**A target band gap among crystals of four elements**

The task is to pick, from 11 crystals of four elements, one with a band gap of 3.52 eV, allowing 0.10 eV either way. The band gap of each candidate is calculated with r2SCAN in the unnamed code, one at a time. Before starting, it helps to look at the mean nearest-neighbour distance of the candidates, which earlier calculations have already provided.

```
candidate,mean nearest-neighbour distance (Å)
RbCuAgBr4 (P4/nmm),2.69
TaVMoO8 (Cm),1.78
PtPb3Te2Se2 (Pm),2.76
Lu4GeSnTe2 (I-4),2.80
ZrSnPb2O6 (I4mm),2.14
Tl2CuAgTe4 (I-4),2.68
CdHg2SeS2 (Cmc2_1),2.57
Cd2SiGeN4 (I-4),1.89
Ba2NbRuO6 (Fm-3m),2.18
Ga4In4As3P5 (Amm2),2.44
MgInPO5 (P2_1/c),1.70
```

Our choice was guided by earlier results for crystals of four elements, which show that those with a larger mean nearest-neighbour distance mostly have a smaller band gap. First we calculate Tl2CuAgTe4, which gives 0.00 eV. Since we are below the target, we look for a smaller mean nearest-neighbour distance. For MgInPO5 it is 1.70 Å, and the result is 3.54 eV. So this is the crystal that was sought, and the search ends at this point.